The target is a quasiparticle mass enhancement of 1.16, within 0.01. The candidates are 8 crystals that contain titanium. They are calculated one after the other with PBEsol+DMFT in w2dynamics. Before these calculations, the structures had been relaxed with r2SCAN+rVV10. The calculations assume a paramagnet at 600 K.

Earlier calculations give the maximum lasting d-shell moment for each candidate. The values are listed below.

```
candidate    structure  max. lasting moment of a d shell (μB)
TiMoSe2S2         P3m1                                   0.06
TiMoTe2S2        P-6m2                                   0.21
TiMoTe2S2         P3m1                                   0.17
TiTe2           P6_3mc                                   0.11
TiPt2Te3Se3       P3m1                                   0.23
TiNbSe2S2        P-3m1                                   0.16
TiMoTe4          P-6m2                                   0.10
Ti2TeSe2S         P3m1                                   0.09
```

Earlier results for crystals that contain titanium show that a larger maximum lasting d-shell moment mostly goes with a larger quasiparticle mass enhancement. This guides the choice among these candidates. The first candidate is TiMoTe4. Its quasiparticle mass enhancement comes out at 1.11. The result is below the target, so we pick a crystal with a larger maximum lasting d-shell moment. This is TiMoTe2S2 (P3m1), with 0.17 μB. It yields 1.15. The result matches the target within the tolerance. The search ends with this crystal after two runs.